At which pressure does the volume per atom of FeS2 (Pa-3) reach 12.73 Å³, within 0.09 Å³? We answer this with calculations using r2SCAN in the unnamed plane-wave code. Only the settings -2, -1, 0, 1.5, 4.5, 9, 15 and 30 GPa can be used for the runs, so we have to pick from this list.

Our first run is at -1 GPa. It gives 13.23 Å³. Our result is too high, so we need to move the setting. We know that pressure lowers the volume per atom. That points us to 0 GPa, which gives 13.14 Å³. If we draw a straight line through the last two results, it hits the target at about 4.6 GPa. We run the nearest available setting, 4.5 GPa, and get 12.79 Å³. We have hit the target of 12.73 Å³ closely enough, so no more runs are needed. In total the search took three runs.